# Bulk modulus as a selection criterion for crystals that contain niobium

Among 15 crystals that contain niobium, one is sought whose bulk modulus lies within 8.0 GPa of 134.3 GPa. The bulk modulus is obtained candidate by candidate from PET-OMAD-S calculations in UPET 0.3.1. The table below lists the volume per atom for each candidate, taken from earlier calculations.

| candidate | volume per atom (Å³) |
|---|---|
| TiNbC2 (P-6m2) | 12.488 |
| NbVC2 (Fd-3m) | 9.898 |
| TaNbMo2As8 (Cm) | 17.139 |
| NbAu3Se2S2 (Cmm2) | 26.296 |
| Ti3NbSi2Ge2 (Pmmm) | 15.185 |
| TaNbP2 (Cm) | 15.513 |
| Nb3V3As2 (R32) | 14.733 |
| TaNbC2 (Pm) | 11.986 |
| KNbO2 (P6_3/mmc) | 12.429 |
| NbMo3N4 (C2/m) | 10.013 |
| Nb2V2WC5 (R-3m) | 9.965 |
| NbV5C3 (P31m) | 11.132 |
| TiNb2Ru3 (P4/mmm) | 14.989 |
| Ta2Nb4C3 (C2/m) | 13.753 |
| NbAl5 (P6_322) | 15.917 |

The choice is guided by earlier results for crystals that contain niobium, in which a larger volume per atom is mostly accompanied by a lower bulk modulus.

The search begins with KNbO2, which gives 142.5 GPa. The value lies above the target, so TiNbC2, whose volume per atom of 12.488 Å³ is larger, is calculated next, giving 212.0 GPa. Against expectation, the result for TiNbC2 is further off, and the volume per atom alone cannot be relied upon. With the result above the target, TaNbMo2As8 follows, having a volume per atom of 17.139 Å³, which is larger. Its result is 137.0 GPa. This crystal meets the target within the tolerance and is the one sought, found after three runs.